We seek the share of Cd replaced by Zn at which CdTe (zinc blende) attains a band gap of 1.94 eV to within 0.03 eV, determining it through GLLB-SC calculations in GPAW 26.7.0. Before these calculations, all structures were relaxed using r2SCAN. Calculations are available only at 0, 25, 50, 75 and 100 %, so the answer has to be drawn from these settings.

Starting at 0 %, one obtains 1.33 eV. A value that is too low at the very end of the range leaves only the settings on one side to be tried, and the search accordingly moved to 25 %, where the result was 1.43 eV. The previous step fell short, though in the correct direction, and a run at 50 % beyond it gives 1.48 eV. The last step went in the right direction but not far enough, so the next run is made further on, at 100 %, giving 1.96 eV. The result is therefore close enough to the target, and the search concluded after four runs. Interpolated between the runs, the setting for a value of precisely 1.94 eV is about 97.9 %.